**A search over biaxial strain in the (001) plane for the wanted volume per atom of ZnIn2Se4 (I-4)**

Which biaxial strain in the (001) plane brings the volume per atom of ZnIn2Se4 (I-4) to 26.5 Å³? We accept anything within 0.1 Å³. To find out, we run PBEsol in SIESTA. There are runs at -2, -1, 0, +1 and +2 %. Those are the only settings we can use.

At 0 %, the first run gives 27.1 Å³. Right now we are too high. From physics, stretching a crystal usually gives it more volume. So the next run should use -2 %. That run gives 26.5 Å³. This is close enough to 26.5 Å³. We are done, after two runs.